The aim is to find, among 9 crystals that contain tungsten, one whose formation energy equals −0.064 eV/atom within 0.010 eV/atom. Candidates are calculated one at a time with PET-OMat-S, using UPET. The following table lists the mean nearest-neighbour distance of the candidates, taken from earlier calculations.

```
candidate	structure	mean nearest-neighbour distance (Å)
TaWCN	Pmm2	2.21
TaW3Si8	Immm	2.64
V4W4Si3Sn	P-43m	2.56
W2Mo5N7	P-6m2	2.18
TaW2	Fmmm	2.75
TiCo4W	Pmma	2.46
CdW6SiSe6	P-6	2.69
Nb2WMo3	Cmm2	2.74
ZrWGe2	Immm	2.65
```

Earlier results for crystals that contain tungsten link a larger mean nearest-neighbour distance to a higher formation energy in most cases, and the candidates are chosen accordingly. TaW3Si8 is calculated first and gives a formation energy of −0.342 eV/atom. Being below the target, the result calls for a larger mean nearest-neighbour distance. The next candidate, TaW2 at 2.75 Å, gives −0.065 eV/atom. The search is thus complete after two runs, with this crystal as the result.